This section identifies which of 13 crystals of space group Pmm2 reaches a minimum direct gap of 3.28 eV to within 0.10 eV. Each candidate is calculated in turn with PBEsol in SIESTA.

Values of volume per atom for all candidates, known from earlier calculations, are collected in the table below.

```
candidate   volume per atom (Å³)
MgCdHg2Te4                 34.46
Si7Sn                      21.92
Mg4PTe2Br                  30.89
BaSrZr2O6                  14.37
ZrTiPb2O6                  13.52
MgCdHg2S4                  24.71
Ba2ScNbO6                  13.86
SrZr2PbO6                  14.28
Ba2ZrTiO6                  13.82
MgCdHg2Se4                 28.32
AlGaSbAs                   26.21
MgZnHg2Te4                 33.40
Ba2LaTaO6                  17.72
```

The choice of candidates follows a trend from earlier results for crystals of space group Pmm2: a larger volume per atom mostly comes with a smaller minimum direct gap. MgZnHg2Te4 is calculated first and gives a minimum direct gap of 0.47 eV. To raise the result, we select BaSrZr2O6, with a smaller volume per atom of 14.37 Å³. Its value is 3.42 eV. The value is too high. We therefore turn to Ba2LaTaO6, whose volume per atom is larger at 17.72 Å³, and obtain 3.26 eV. This matches the target of 3.28 eV, so the search ends with this crystal.